Among 13 crystals that contain selenium, we seek one with a maximum zone-centre phonon frequency without LO shift of 351.0 cm⁻¹ ± 5.0 cm⁻¹, computing candidates in turn with PET-OMat-S using UPET. The mean nearest-neighbour distance of each candidate is known from earlier calculations, as listed below.

| candidate | structure | mean nearest-neighbour distance (Å) |
|---|---|---|
| ZnCd2SeS2 | I-4m2 | 2.501 |
| Pb7Se3S4 | R-3m | 3.037 |
| ScZnAsSe | R3m | 2.519 |
| Cd2Pb2TeSeS2 | Amm2 | 2.724 |
| Cd5Te4Se | C2/m | 2.942 |
| Hg5TeSe2S2 | Imm2 | 2.683 |
| MgZn2Se2S | I-4m2 | 2.453 |
| MgZn3Se4 | P3m1 | 2.495 |
| TiCrSe2 | P-3m1 | 2.609 |
| CaZn3SeS3 | P3m1 | 2.406 |
| Zn2TeSe | R3m | 2.536 |
| Bi2AsSeCl | I-4m2 | 3.024 |
| ZrSe | WC type | 2.757 |

Earlier results show that crystals that contain selenium with a larger mean nearest-neighbour distance mostly have a lower maximum zone-centre phonon frequency without LO shift. The selection follows this trend.

For Zn2TeSe, the first candidate, the maximum zone-centre phonon frequency without LO shift is 197.4 cm⁻¹.

To raise the result, the next candidate has a smaller mean nearest-neighbour distance: CaZn3SeS3 at 2.406 Å, yielding 349.4 cm⁻¹.

The search stops here: this is the crystal sought.